**Locating a prescribed bulk modulus among crystals of three elements**

Among 9 crystals of three elements, a crystal is sought whose bulk modulus lies within 5.00 GPa of 49.48 GPa. The bulk modulus is obtained candidate by candidate from SevenNet-0+D3(BJ) calculations in SevenNet.

Earlier calculations give the following values of the mean nearest-neighbour distance for the candidates.

```
candidate	structure	mean nearest-neighbour distance (Å)
HfSeS	P3m1	2.5800
Ga2TeSe	P-6m2	2.5008
BaSi2O5	C2/m	1.8211
GeSn2Se6	P-31m	2.6143
Mg4TeSe3	P3m1	2.5888
CsBaI3	cubic perovskite	3.5705
GaCuS2	Ama2	2.2522
Al4Se3S	P3m1	2.4098
Lu2InN3	Immm	2.3415
```

Within crystals of three elements, earlier results suggest that the bulk modulus is mostly lower where the mean nearest-neighbour distance is larger. The candidates are chosen with this in mind.

The search started from GeSn2Se6, for which the calculated bulk modulus is 22.30 GPa. The last result is too low, so a crystal with a smaller mean nearest-neighbour distance was taken next: Lu2InN3, with a mean nearest-neighbour distance of 2.3415 Å. It gave 157.37 GPa. A straight line through the last two results places the target at a mean nearest-neighbour distance of about 2.5594 Å. Of the remaining candidates, HfSeS comes nearest, at 2.5800 Å, and it gave 44.69 GPa. As this agrees with the target of 49.48 GPa, the crystal in question is the one sought, found after three runs.